**Determination of the thickness of a film with (11-20) faces required for a target density of states near the Fermi level in HfWN2 (P-6m2)**

The aim was to identify the thickness of a film with (11-20) faces at which HfWN2 (P-6m2) has a density of states near the Fermi level of 0.610 states/eV per atom, within 0.020 states/eV per atom. To this end, LDA calculations were carried out with VASP. The search is limited to the values 4.4, 5.8, 7.3 and 8.7 Å, at which calculations can be performed.

A first run at 7.3 Å gave 0.550 states/eV per atom. A second run at 4.4 Å was made to determine the direction, since the first value was too low. It yielded 0.762 states/eV per atom. The target lies between the results at 4.4 Å and 7.3 Å, so 5.8 Å was chosen next. It gave 0.620 states/eV per atom. Agreement within the tolerance was thereby reached after three runs, and the search was ended.